This section shows how to search a set of 12 crystals of two elements for a maximum zone-centre phonon frequency without LO shift of 125.1 cm⁻¹, within 20.0 cm⁻¹. The maximum zone-centre phonon frequency without LO shift of each candidate is calculated in turn with PBEsol in the unnamed code.

Before we begin, it is helpful to see the mean nearest-neighbour distance of each candidate. The values in the table come from earlier calculations.

| candidate | mean nearest-neighbour distance (Å) |
|---|---|
| PaIr3 (Cu3Au type) | 2.8549 |
| Y2O3 (R-3c) | 2.2239 |
| SiGe5 (Imm2) | 2.4183 |
| Ni2Ir7 (P-31m) | 2.6264 |
| RbF (rock salt) | 2.8047 |
| KCl (rock salt) | 3.1219 |
| NiB (Cmcm) | 1.9349 |
| GaN (rock salt) | 2.1098 |
| ZrBi (P6_3/mmc) | 2.9348 |
| LiIn (P4/mmm) | 2.8951 |
| Co7Ni2 (P-31m) | 2.4360 |
| PbS2 (Fd-3m) | 2.6746 |

Among crystals of two elements, a larger mean nearest-neighbour distance has mostly gone together with a lower maximum zone-centre phonon frequency without LO shift in earlier results. This helps us decide which candidate to try next. To begin with, we calculate RbF and find a maximum zone-centre phonon frequency without LO shift of 146.9 cm⁻¹. Because this is too high, the next run is for PaIr3, a crystal with a larger mean nearest-neighbour distance (2.8549 Å). It yields 173.0 cm⁻¹. Contrary to the rule of thumb, PaIr3 moves the result away from the target. We should keep in mind that other factors besides the mean nearest-neighbour distance play a part. We are above the target, so we look for a larger mean nearest-neighbour distance. The choice falls on ZrBi, with 2.9348 Å, which gives 187.5 cm⁻¹. The result for ZrBi has moved away from the target, contrary to the rule of thumb. This shows that the mean nearest-neighbour distance is not the only factor that matters. Since the value is too high, the next candidate should have a larger mean nearest-neighbour distance. We take KCl (3.1219 Å) and find 138.3 cm⁻¹. With this result we have found the crystal we were looking for, and no further candidates need to be examined.